I searched 13 crystals that contain germanium for one with a band gap of 2.010 eV, allowing 0.200 eV either way. The band gap of each candidate came from a separate SCAN calculation in GPAW. For the crystal structures, a relaxation with another method, LDA, was done first.

The mean atomic mass of every candidate was known beforehand. Here it is:

```
candidate                  mean atomic mass (u)
HfGeO3 (cubic perovskite)                    60
Mo3Ge (Pm-3n)                                90
SiGe2 (Pmn2_1)                               58
Co2NiGe6 (P-3m1)                             68
PtIrGe2 (Pmn2_1)                            133
W3Si4Ge2 (C2/m)                              90
ZrGeO3 (cubic perovskite)                    42
ZrGeO4 (Cmmm)                                38
Mo6SiGe (Pm-3)                               85
Mg2TiGeO6 (R3)                               27
Mg2HfGeO6 (R3)                               40
Si2Ge3Sn (Imm2)                              65
MoGeO4 (Cmmm)                                39
```

A helpful pattern from earlier work on crystals that contain germanium is that those with a higher mean atomic mass mostly have a smaller band gap. We can use that to decide which candidate to try. The first candidate is Si2Ge3Sn, and its band gap comes out at 0.403 eV. This is less than the target, which points toward a lower mean atomic mass. ZrGeO4, with 38 u, gives 2.007 eV. This crystal is the answer, since its result is within the tolerance of the target.